Identifying a crystal with the required density among crystals that contain nitrogen

This section describes a search among 9 crystals that contain nitrogen for one whose density equals 4.52 g/cm³, within 0.20 g/cm³. Each candidate is calculated individually with MACE-MPA-0 in MACE 0.3.16. Each candidate is listed below together with its mean atomic mass, which is already known.

| candidate | mean atomic mass (u) |
|---|---|
| Al3PN2 (Cmc2_1) | 23 |
| Sc2InBN4 (Cm) | 34 |
| SrAsNO2 (P4/mmm) | 42 |
| AlGaIn2As2N2 (P2) | 63 |
| TaWN2 (P-3m1) | 98 |
| AlIn3N4 (R3m) | 53 |
| Ca2VN3 (C2/c) | 29 |
| Sn3P2N2 (Pm) | 64 |
| HfTi3NbN5 (Imm2) | 49 |

Earlier results for crystals that contain nitrogen show that those with a higher mean atomic mass mostly have a higher density. This relation is used to guide the choice of candidates.

AlGaIn2As2N2 is taken as the first candidate. The calculated density is 5.55 g/cm³. The value lies above the target. The search therefore moves to AlIn3N4, whose mean atomic mass of 53 u is lower, and obtains 6.05 g/cm³. Against the expected trend, AlIn3N4 lies further from the target than before. The mean atomic mass evidently does not determine the result alone, and the search proceeds. Since the result exceeds the target, the next candidate should have a lower mean atomic mass. SrAsNO2, at 42 u, is selected and yields 5.82 g/cm³. As the result is too high, a candidate with a lower mean atomic mass is taken next. For Sc2InBN4 (34 u), the calculation gives 4.50 g/cm³. The value agrees with the target of 4.52 g/cm³ within the tolerance, so this crystal is the one being looked for.